Calculations with PET-OMat-S in UPET 0.3.1 were used to find at which strain along [0001] under uniaxial stress the volume per atom of CuPt (R-3m) came to 14.06 Å³, within 0.01 Å³. The calculations could be set up only at the following settings: -2, -1, 0, +1 and +2 %.

At 0 %, the first result was 13.92 Å³.

The value so far was too low. Since stretching a crystal usually gives it more volume, the next run used +2 %, which gave 14.06 Å³.

That value was close enough to 14.06 Å³, and the search stopped there, having taken two runs.